Searching among crystals of space group C2 for a wanted band gap

I tried to identify which of 11 crystals of space group C2 has a band gap matching 0.692 eV within 0.100 eV. For this I ran LDA calculations in CP2K, one candidate at a time. Before these calculations, I had relaxed the crystal structures with PBE. Before calculating anything, I listed the known mean atomic mass of every candidate.

```
candidate    mean atomic mass (u)
SiGeO4                       27.5
Sc4AlGaN6                    30.0
KCrP2S7                      34.3
YSc2Al2GaN6                  32.2
YScIn2N4                     52.4
Al3Ga2InSb6                  88.8
ZrSiO4                       30.6
Sc4AlInN6                    33.8
Si2SnCO8                     26.2
Si3Ge3N8                     29.6
SnSiO4                       35.1
```

My choice was guided by a trend in earlier results for crystals of space group C2: those with a higher mean atomic mass mostly have a smaller band gap.

I started with Sc4AlInN6, which gave 0.963 eV.

The value was too high. I therefore picked KCrP2S7, with a higher mean atomic mass of 34.3 u, and got 0.992 eV.

For KCrP2S7, the value went in the wrong direction, which shows that the mean atomic mass alone does not decide the result. I kept on with the search. To bring the result down, I went to SnSiO4, which has a higher mean atomic mass (35.1 u). Its result was 2.691 eV.

With SnSiO4, the search moved away from the target instead of closer, so the mean atomic mass is not all that counts. I still went on with the search. Since the result was above the target, I moved to a higher mean atomic mass and tried YScIn2N4 (52.4 u), which gave 0.704 eV.

That meets the target of 0.692 eV within the tolerance, so this is the crystal I wanted, found after four runs.